# Determination of the strain along [1-100] under uniaxial stress at which HfCo6Ge6 (P6/mmm) attains a target volume per atom

For HfCo6Ge6 (P6/mmm), the strain along [1-100] under uniaxial stress giving a volume per atom of 13.08 Å³, with a tolerance of 0.01 Å³, was searched for. The calculations were carried out at the SevenNet-l3i5 level using SevenNet 0.13.0. Calculations can be performed only at the following settings: -2.4, -1.6, -0.8 and 0 %.

Initially, -1.6 % was used, and 13.12 Å³ was obtained.

So far the result is too high. It is known that stretching a crystal usually gives it more volume. Accordingly, -2.4 % is chosen as the next setting, and 13.08 Å³ is obtained.

The target is reached at -2.4 %, with 13.08 Å³. The search was thus completed after two runs.